Which biaxial strain in the (0001) plane brings the volume per atom of Co7Ge4 (P-6m2) to 11.60 Å³, within 0.02 Å³? LDA calculations in GPAW 26.7.0 are made at several settings to find out. Runs are available only at 0, +0.5, +1 and +1.5 %.

The run at 0 % comes first and gives 11.50 Å³. It is known that stretching a crystal usually gives it more volume. The value so far being too low, +0.5 % was chosen next and gave 11.57 Å³. The last step went the right way but not far enough, so the next run is at +1 %. It gives 11.65 Å³. Settings +0.5 % and +1 % are neighbours, and the target of 11.60 Å³ lies between their results. Neither result falls within the tolerance. The closest is +0.5 %, with 11.57 Å³. A linear interpolation between the two reaches the target at about +0.69 %.